The aim is to find the pressure at which the lattice parameter a of AlRh (CsCl type) equals 2.9625 Å to within 0.0010 Å. I use PET-OMAD-S calculations carried out with UPET 0.3.1. For this question I was limited to 0, 1.5, 3, 4.5 and 6 GPa.

I begin at 0 GPa, where I find 2.9697 Å.
At this point my result was too high. It is known that pressure usually shortens the lattice parameters, so the next setting I chose was 3 GPa, and it yielded 2.9546 Å.
A linear estimate from the last two points gives about 1.4 GPa. I therefore run at 1.5 GPa, the nearest available setting, and get 2.9620 Å.
This is close enough to 2.9625 Å to meet the tolerance, and I stopped there.